Search over thickness of a film with (100) faces for a chosen ionisation energy of SiO2 (rutile)

An ionisation energy of 8.544 eV, within 0.010 eV, is targeted for SiO2 (rutile) by varying the thickness of a film with (100) faces. All runs were made in Quantum ESPRESSO with PBEsol. Apart from 6.3, 10.5, 14.7 and 18.9 Å, no settings are accessible to the runs.

Starting at 14.7 Å, the result is 8.576 eV. Because the value lies above the target and the direction is unknown after one run, a run at 18.9 Å followed. It gives 8.546 eV. The target of 8.544 eV is thus met within tolerance, and the search stops here.